I looked for a crystal among 9 crystals that contain niobium with a density of 6.4 g/cm³, give or take 0.1 g/cm³. Each candidate was calculated in turn with PET-OMat-S in UPET 0.3.1.

I had the mean atomic mass for every candidate beforehand. Here it is:

| candidate | mean atomic mass (u) |
|---|---|
| Ba3SrNb2O9 (P6_3/mmc) | 55.3 |
| Nb2WMo3 (Cmm2) | 109.6 |
| TaNb3P4 (C2) | 72.9 |
| Nb4GeC3 (P6_3/mmc) | 60.0 |
| NbWSi4 (C2/m) | 64.8 |
| NbMo2 (Fmmm) | 94.9 |
| Zr2NbCN2 (P-3m1) | 52.6 |
| ZrNbN2 (C2/m) | 53.0 |
| Nb4C3N2 (C2/m) | 48.4 |

For crystals that contain niobium, earlier results point to a pattern: a higher mean atomic mass usually comes with a higher density. That is what I went by here.

The first candidate is NbWSi4, and its density comes out as 7.6 g/cm³.

Above the target, so I went to a lower mean atomic mass. Zr2NbCN2 (52.6 u) gives 7.3 g/cm³.

Too high. I moved to Nb4C3N2, whose mean atomic mass is lower at 48.4 u, and got 6.4 g/cm³.

That matches the target of 6.4 g/cm³ within the tolerance, so this crystal is the one, found after three runs.